### GaIn3Se2S2 (P3m1): reaching a target volume per atom by varying the biaxial strain in the (0001) plane

Target: a volume per atom of 27.7 Å³ for GaIn3Se2S2 (P3m1), within 0.1 Å³. The biaxial strain in the (0001) plane is varied. Runs use PET-MAD-S 1.6+D3(BJ) in UPET. Runs are available only at -3, -1.5, 0, +1.5 and +3 %.

Run 1 at 0 % gives 26.6 Å³.

So far the value is too low. The search moves to +1.5 % because stretching a crystal usually gives it more volume. Result: 27.1 Å³.

A straight line through the two latest runs meets the target at about +3.3 %. At +3 %, the nearest setting, the run gives 27.6 Å³.

This is within the tolerance. The search ends.